To find the biaxial strain in the (0001) plane at which TiGeO4 (P312) attains a density of 2.41 g/cm³, within 0.01 g/cm³, we performed a series of PBEsol calculations with VASP. Since runs are possible only at -1, -0.5, 0, +0.5 and +1 %, the answer is restricted to these values.

An initial calculation at 0 % yields 2.39 g/cm³. It is known that stretching a crystal usually lowers its density. As the current result was too low, this pointed to -0.5 % as the next setting, and the run there gave 2.41 g/cm³. The result is thus within the tolerance, and the search concluded after two runs in total.